Selecting a crystal from crystals of space group P3m1 that contain selenium by its density

This search looks among 14 crystals of space group P3m1 that contain selenium for one whose density is 5.85 g/cm³ within 0.09 g/cm³, calculating candidates one by one with PBEsol in CP2K.

The mean atomic mass is already known for every candidate and is listed in the table below.

```
candidate     mean atomic mass (u)
Cd4TeSe2S                     95.9
HgCdSe2                      117.7
Ni2SeS                        57.1
Ba3SrTaNbSe9                  98.9
Cd2TeSe                      107.8
ScCoTeSe                      77.6
YCoTeSe                       88.6
CdHgSeS                      106.0
MgZn3Se4                      67.0
Zn4TeSeS2                     66.5
Cd3TeSe2                     103.8
ZnCdSeS                       72.2
ZnHgSe2                      106.0
Mn2SeS                        55.2
```

The choice of candidates was guided by earlier results for crystals of space group P3m1 that contain selenium, in which a higher mean atomic mass mostly came with a higher density.

1. The first candidate is HgCdSe2, whose density comes out as 6.69 g/cm³.
2. To bring the result down, we choose a crystal with a lower mean atomic mass, Ba3SrTaNbSe9 at 98.9 u, which gives 5.29 g/cm³.
3. Since the result lies below the target, we turn to a crystal with a higher mean atomic mass, namely Cd2TeSe (107.8 u), which yields 5.64 g/cm³.

After three runs, no untried candidate remains with a mean atomic mass between 107.8 u and 117.7 u, which is the interval where the results and the guiding rule place the wanted crystal. Of the crystals computed, Cd2TeSe came closest, with 5.64 g/cm³.